Calculations with PBE in VASP 6.6.1 search 13 films with (11-20) faces for an ionisation energy of 5.48 eV, within 0.09 eV, one candidate at a time. Previous calculations fix the band gap of every candidate. The table below gathers these results.

| candidate | crystal structure | film | band gap (eV) |
|---|---|---|---|
| GeSn4C3(11-20) | R3m | 7.5 Å | 0.385 |
| In3AsPN(11-20) | P3m1 | 6.1 Å | 0.382 |
| B2SbP(11-20) | P3m1 | 6.9 Å | 0.506 |
| Mg3ZnO4(11-20) | P3m1 | 8.2 Å | 2.254 |
| GaInAs2(11-20) | R3m | 8.4 Å | 0.920 |
| MgZnSe2(11-20) | R3m | 16.6 Å | 1.930 |
| YCuTeO(11-20) | P3m1 | 8.0 Å | 1.704 |
| InAuSb2(11-20) | R3m | 6.8 Å | 0.196 |
| BaMgC2O6(11-20) | R-3m | 10.2 Å | 3.817 |
| NaBiSeS(11-20) | R3m | 8.3 Å | 1.748 |
| Al3GaInAs5(11-20) | R3m | 6.2 Å | 0.390 |
| Al2AsP(11-20) | P3m1 | 11.9 Å | 1.608 |
| MgSnO3(11-20) | R-3 | 5.3 Å | 1.989 |

Earlier results indicate that, within films with (11-20) faces, the ionisation energy is mostly higher where the band gap is larger. This trend guides the selection.

The search starts with GaInAs2(11-20), whose ionisation energy comes out at 4.94 eV. The result falls short of the target. We turn to a crystal with a larger band gap, Al2AsP(11-20) with 1.608 eV, and obtain 5.48 eV. The search therefore ends with this crystal, after two runs.